Goal: a longitudinal speed of sound of 4.12 km/s, within 0.20 km/s, among 10 crystals of space group Cm. Candidates are calculated singly with MACE-MPA-0+D3(BJ) in MACE.

Earlier calculations give the mean nearest-neighbour distance of each candidate:

```
candidate,mean nearest-neighbour distance (Å)
Hf2TiVO8,1.90
GaAlSb2,2.65
In3Sb3Te5SeS3,2.78
HfGeN2O,1.85
Al6GaP7,2.36
Sc2SiGeO7,1.76
Si7SnC8,1.90
CdSn5O6,2.21
Ba2SrTi3O9,2.06
Al4Ga4PN7,1.93
```

Earlier results hold a useful trend for crystals of space group Cm. Their longitudinal speeds of sound mostly fall as their mean nearest-neighbour distances rise, so a larger mean nearest-neighbour distance points to a lower longitudinal speed of sound, and this guides the choice.

The first candidate is Sc2SiGeO7, with a longitudinal speed of sound of 7.76 km/s. Too high, so we move to a larger mean nearest-neighbour distance. For Al6GaP7, with 2.36 Å, the result is 7.71 km/s. This is too high, so the next candidate has a larger mean nearest-neighbour distance: In3Sb3Te5SeS3, at 2.78 Å. It gives 2.83 km/s. Linear estimate for the mean nearest-neighbour distance: about 2.67 Å. The nearest remaining candidate, GaAlSb2 at 2.65 Å, gives 4.34 km/s. Outcome of the search: no crystal found. The guiding rule, applied to the data collected, narrows the mean nearest-neighbour distance of the wanted crystal to the range from 2.65 Å to 2.78 Å. No candidate left untried has a mean nearest-neighbour distance inside it. Closest so far: GaAlSb2, at 4.34 km/s.